For Ni (fcc), which biaxial strain in the (001) plane gives an in-plane stress of -2.36 GPa? Within 0.40 GPa is close enough. Calculations with PBE in Quantum ESPRESSO 7.5 will tell. Runs are only possible at -1.5, -0.75, +0.75 and +1.5 %.

The first run is at +0.75 %. It gives 1.96 GPa. The result so far is too high. Physics gives a guide here: more stretching needs more tensile stress. Following it, we choose -0.75 % and obtain -2.16 GPa. That is close enough to -2.36 GPa. The search stops after two runs.